We sought the biaxial strain in the (110) plane at which the density of VO2 (rutile) reached 4.67 g/cm³ to within 0.01 g/cm³, using HSE06 calculations in the unnamed plane-wave code. Runs were possible only at -0.75, 0, +0.75 and +1.5 %.

A first run at 0 % gave 4.72 g/cm³.

+0.75 % came next and gave 4.66 g/cm³. It was chosen because the value had been too high and stretching a crystal usually lowers its density.

The value was within the tolerance, which ended the search.